# Share of In replaced by Al as a handle on the lattice parameter c of InO (I4/mmm)

The goal is a lattice parameter c of 8.719 Å, within 0.060 Å, for InO (I4/mmm). The setting to adjust is the share of In replaced by Al, and each run uses rSCAN in VASP. For this exercise, the available settings are limited to 0, 25, 50, 75 and 100 %.

The first run, at 100 %, gives 8.282 Å.

Since the starting setting was an extreme one and its result came out too low, the search can only move in one direction. Trying 50 % gives 9.087 Å.

From a linear estimate based on the last two runs, the target lies near 73 %. The closest setting we can use is 75 %, giving 8.718 Å.

This result lies within the tolerance, and the search ends here.

The table below lists every run described above, in the order in which they were made.

\begin{tabular}{lr}
\hline
share replaced (\%) & c (Å) \\
\hline
100 & 8.282 \\
50 & 9.087 \\
75 & 8.718 \\
\hline
\end{tabular}